Among 10 crystals of four elements, a crystal is sought whose band gap is 9.33 eV, within 0.20 eV. Each candidate is calculated in turn with ωB97X, using VASP 6.6.1. The structures used were those relaxed previously with HSE06, a separate method. The mean atomic mass is already known for each candidate and is listed below.

| candidate | structure | mean atomic mass (u) |
|---|---|---|
| Ba2LaTaO6 | R-3 | 69 |
| Ba2LaTaO6 | C2/m | 69 |
| BeAg2SiS4 | P1 | 48 |
| BeAg2SiS4 | I-4 | 48 |
| Ba4BiPO | I4mm | 115 |
| Ba4BiPS | I4mm | 117 |
| BeAg2SiS4 | C2 | 48 |
| Ba4BiPSe | I4mm | 124 |
| HfGeN2O | Cc | 59 |
| Ba3ZnP2O | P4/mmm | 79 |

Earlier results for crystals of four elements show that those with a higher mean atomic mass mostly have a smaller band gap. This guides the choice of candidates.

The search begins with Ba4BiPO. Its band gap is calculated as 5.29 eV. As the value is below the target, HfGeN2O is tried next, having a lower mean atomic mass (59 u). It yields 9.25 eV. This crystal is the one sought, and the search ends here.